**Finding the share of Cd replaced by Zn that gives MgCd2Se3 (P3m1) its target band gap**

The question for MgCd2Se3 (P3m1) is at which share of Cd replaced by Zn its band gap reaches 0.93 eV, within 0.03 eV. We answer it with PBEsol calculations in VASP 6.6.1. The choice is restricted to the settings we can actually run, which are 0, 33.3, 66.7, 83.3 and 100 %.

Our first run is at 66.7 %. It comes out at 1.26 eV. Too high so far. One run is not enough to know which way to go, so a second one at 33.3 % follows, giving 1.09 eV.

The straight line through the two most recent runs hits the target around 2 %. At 0 %, the nearest available setting, we get 0.94 eV. The search ends here, since this is within the tolerance. Total: three runs.